Using CP2K with PBEsol, we searched for the pressure that brought the volume per atom of PbClF (P4/nmm) to 20.291 Å³, within a tolerance of 0.060 Å³. Only the settings 0, 1, 2 and 4 GPa were available for the calculations.

The first run, at 0 GPa, gave 20.650 Å³.

The value obtained so far was too high. Since pressure lowers the volume per atom, the search moved to 1 GPa, which gave 20.299 Å³.

The target of 20.291 Å³ was thus met within the tolerance, and no further runs were made.